Which biaxial strain in the (001) plane gives MgTi11Si8 (P4/m) the right density

So, for MgTi11Si8 (P4/m): which biaxial strain in the (001) plane brings its density to 4.23 g/cm³, to within 0.01 g/cm³? We'll work it out with PBE, using GPAW 26.7.0. Keep in mind that the choices are -1.6, -0.8, 0, +0.8 and +1.6 %. We can't do a run at any other setting.

First try: 0 %, which gives 4.17 g/cm³.

We know that stretching a crystal usually lowers its density. With the current value too low, the sensible next step is −1.6 %, and that gives 4.23 g/cm³. So we're within the tolerance, and that ends the search.